This entry documents a search for the biaxial strain in the (111) plane at which Rb2ScAgBr6 (Fm-3m) attains a volume per atom of 34.9 Å³ (tolerance 0.1 Å³), using PET-OMat-S in UPET. Calculations are available only at the following settings: 0, +1.5, +3 and +4.5 %.

The run at 0 %, the first of the series, gives 33.8 Å³. As stretching a crystal usually gives it more volume, and the value obtained so far was too low, the search continued with +1.5 %. The result was 34.3 Å³.

A linear estimate from the last two results places the target near +3.3 %. The closest setting, +3 %, gives 34.7 Å³. Continuing in the same direction, the calculation at +4.5 % gives 35.2 Å³. No setting meets the tolerance. The target of 34.9 Å³ lies between the results for the neighbouring settings +3 % and +4.5 %, but neither is close enough. The closer of the two is +3 %, with 34.7 Å³. A straight line between the two results reaches the target at about +3.6 %.